## The biaxial strain in the (001) plane at which Sr2TiNbO6 (P4/mmm) reaches a target mean nearest-neighbour distance

At which biaxial strain in the (001) plane does the mean nearest-neighbour distance of Sr2TiNbO6 (P4/mmm) come to 2.1301 Å, within 0.0005 Å? Calculations with PBEsol in VASP 6.6.1 are used to answer this. Calculations are available only at the following settings: 0, +0.5, +1 and +1.5 %.

The search begins at 0 %, which gives 2.1237 Å.

Because stretching a crystal usually moves its atoms apart, a value that is too low points the search towards +0.5 %, where the result is 2.1275 Å.

A linear estimate based on the last two runs gives about +0.84 %. Taking the nearest available setting, +1 %, the result is 2.1304 Å.

As this falls within the tolerance, the search is complete.